La (hcp): the pressure at which a target mean nearest-neighbour distance is reached

For La (hcp), the pressure is to be found at which the mean nearest-neighbour distance comes to 3.56 Å, with a tolerance of 0.01 Å. The runs are done with r2SCAN+SOC in the unnamed plane-wave code. The runs are restricted to 0, 2, 4 and 8 GPa.

The first run is made at 0 GPa, and 3.72 Å is obtained. Because pressure usually brings the atoms closer together, a value that is too high indicates on which side the next setting should lie. The setting 2 GPa was taken and yielded 3.64 Å. A straight line through the last two runs reaches the target at about 4.0 GPa. The nearest available setting, 4 GPa, gives 3.57 Å. This result is accepted, as it falls within the tolerance of the target. The search required three runs.

All runs described above are listed in the table below, in the order in which they were carried out.

```
pressure (GPa)  mean nearest-neighbour distance (Å)
0                                              3.72
2                                              3.64
4                                              3.57
```